The question is which of these 10 crystals with the half-Heusler structure has a maximum atomic spin moment of 3.72 μB, within 0.10 μB. The maximum atomic spin moment is calculated with PBE in FLEUR MaX-R8.1, one candidate at a time.

The table lists the density of states near the Fermi level for each candidate, as obtained in earlier calculations.

| candidate | DOS within 0.2 eV of the Fermi level (states/eV per atom) |
|---|---|
| VNiSi | 1.3 |
| MnPtSb | 0.3 |
| MnAuSb | 0.5 |
| MnAuSn | 0.3 |
| HfCoSi | 1.4 |
| MnPtSn | 0.6 |
| HfVSi | 1.2 |
| PdMoSi | 0.7 |
| MnPtAs | 0.3 |
| MnAuSi | 0.2 |

For crystals with the half-Heusler structure, earlier results link a higher density of states near the Fermi level to a smaller maximum atomic spin moment in most cases. This is used to pick the next candidate.

1. The first candidate is MnAuSb, with a maximum atomic spin moment of 4.16 μB.
2. The last result lies above the target. Going to a higher density of states near the Fermi level, the choice is MnPtSn with 0.6 states/eV per atom, giving 3.78 μB.

That is within the tolerance, so this crystal is the one being looked for.